For SrLuAl4Ge4 (P2/m), the biaxial strain in the (001) plane is varied until the mean nearest-neighbour distance comes to 2.6630 Å, within 0.0009 Å. The calculations use PBE in GPAW 26.7.0. The available settings are 0, +0.8, +1.6 and +2.4 %, and runs at any other setting are not possible.

Starting at 0 % gives 2.6495 Å. Value too low. The correction follows from the fact that stretching a crystal usually moves its atoms apart, so +0.8 % is run next and gives 2.6564 Å. The last two results, joined by a straight line, reach the target at about +1.57 %. At +1.6 %, the nearest available setting, the result is 2.6635 Å. This is within the tolerance, and the search ends after three runs.